We wish to know the strain along [0001] under uniaxial stress at which the volume per atom of SrCa2P2O8 (R-3m) comes to 11.880 Å³, give or take 0.010 Å³. Calculations with r2SCAN, carried out in VASP 6.6.1, will settle the question. It should be borne in mind that the computations are limited to 0, +1.2, +2.4 and +3.6 %.

We begin at 0 % and obtain 11.807 Å³.
As the current value is too low and stretching a crystal usually gives it more volume, the search moves to +1.2 %. This gives 11.875 Å³.
This is within the tolerance, so the search stops here.